### Identifying crystals of space group Pmm2 with a target formation energy

Using Quantum ESPRESSO 7.5 at the PBEsol level, we calculate the formation energy of 12 crystals of space group Pmm2 one at a time until a value of -2.9625 eV/atom, within 0.1000 eV/atom, is found. The table below gives the mean nearest-neighbour distance of each candidate, taken from previous calculations.

```
candidate,mean nearest-neighbour distance (Å)
TiWSiGe,2.61
BaHf2SnO6,2.16
Nb2S5,2.33
KGaTeO,2.31
KLaHfTiO6,2.10
AlInSbP,2.52
In3BAs2P2,2.31
AlInAsP,2.45
AgAu3,2.85
TaVCN,2.13
LiHf2AlO6,1.97
Ca2NbBiO6,2.04
```

Previous results for crystals of space group Pmm2 reveal a positive correlation: those with a larger mean nearest-neighbour distance mostly exhibit a higher formation energy. This informs the order of evaluation.

The search starts with AgAu3, yielding -0.0302 eV/atom. The result is above the target, so KGaTeO, with a smaller mean nearest-neighbour distance of 2.31 Å, is calculated next and gives -1.0352 eV/atom. As this exceeds the target, a crystal with a smaller mean nearest-neighbour distance is chosen next: LiHf2AlO6, with 1.97 Å, which gives -2.9330 eV/atom. This crystal therefore meets the criterion of -2.9625 eV/atom, and the search concludes after three runs.